Among 11 crystals of three elements, which one has a mean nearest-neighbour distance of 2.2899 Å to within 0.0500 Å? I find out by calculating candidates one by one with PBEsol, in VASP. The mean atomic mass of each candidate is already known and is listed below.

| candidate | structure | mean atomic mass (u) |
|---|---|---|
| LaPb2Bi | P4/mmm | 190.6 |
| HfCrN2 | P-3m1 | 64.6 |
| TiMo3N4 | P6_3/mmc | 49.0 |
| InPO4 | I4_1/amd | 35.0 |
| VAlO4 | P6_3mc | 23.7 |
| Hg7Se6S | Imm2 | 136.4 |
| Cs3AuGe4 | Pmmn | 110.8 |
| Hg3PbF8 | Pm-3m | 80.1 |
| Ni8Si7Ge | Pm | 46.2 |
| Rb3Y2P3 | R-3m | 65.9 |
| Mg3PH3 | Pm-3m | 15.3 |

Earlier results for crystals of three elements show that those with a higher mean atomic mass mostly have a larger mean nearest-neighbour distance, and I use this to guide the choice. Beginning with Cs3AuGe4, I get 2.9449 Å. To bring the value down I take Ni8Si7Ge, whose mean atomic mass of 46.2 u is lower. It yields 2.2734 Å. With this result the crystal matches the target, and I stop.